### Choosing the biaxial strain in the (010) plane that gives Cs2Pb2I3Br3 (Cmmm) a target density

This search seeks the biaxial strain in the (010) plane for which the density of Cs2Pb2I3Br3 (Cmmm) equals 4.88 g/cm³ within 0.01 g/cm³. All runs are PBEsol calculations in the unnamed code. Only the settings -0.75, 0, +0.75 and +1.5 % are available for calculation.

At 0 %, the first run yields 4.81 g/cm³.

The search has so far given a value that is too low. We used the fact that stretching a crystal usually lowers its density to choose the next setting. That setting is -0.75 %. The result is 4.88 g/cm³. The deviation from 4.88 g/cm³ is within the tolerance. In total, the search took two runs.